Search over the pressure for a target density of TiO2 (C2/m)

The aim was to find the pressure at which the density of TiO2 (C2/m) reached 3.752 g/cm³ within 0.005 g/cm³. This was determined from r2SCAN calculations in the unnamed code. The grid of settings comprised 0, 2, 4 and 6 GPa only.

The first run, at 0 GPa, gave 3.716 g/cm³.

The value obtained so far was too low. Since pressure raises the density, the next run used 2 GPa, which gave 3.753 g/cm³.

This lay close enough to the target of 3.752 g/cm³, and the search stopped after two runs.